Target volume per atom for Ba2HN (P-3m1): search over share of Ba replaced by Sr

At which share of Ba replaced by Sr does the volume per atom of Ba2HN (P-3m1) reach 20.8 Å³, within 0.1 Å³? Calculations with PBEsol in VASP answer this. Calculations can be run at 0, 33.3, 50, 83.3 and 100 % and at no other settings.

The first run, at 100 %, gives 19.1 Å³. The first run used an end of the available range and gave a value below the target. Only settings on one side remain, so 50 % is run next. It gives 20.4 Å³. From a straight line through the last two results, the target lies near 35 %. At 33.3 %, the closest available setting, the result is 20.8 Å³. The run at 33.3 % gives 20.8 Å³, which meets the target of 20.8 Å³. The search took three runs.